Objective: find the share of Mg replaced by Hf at which the mean nearest-neighbour distance of MgB2 (P6/mmm) reaches 2.020 Å, within 0.001 Å. Method: PET-OMAD-S calculations in UPET. Calculations can be carried out for 0, 33.3, 66.7 and 100 % only, and at no other setting.

Starting at 0 %, the calculation gives 2.009 Å. The first run used an end setting of the range and the result was too low. Only settings on one side remain. The next run uses 66.7 %, which gives 2.020 Å. This is within tolerance of the target, and the search ends.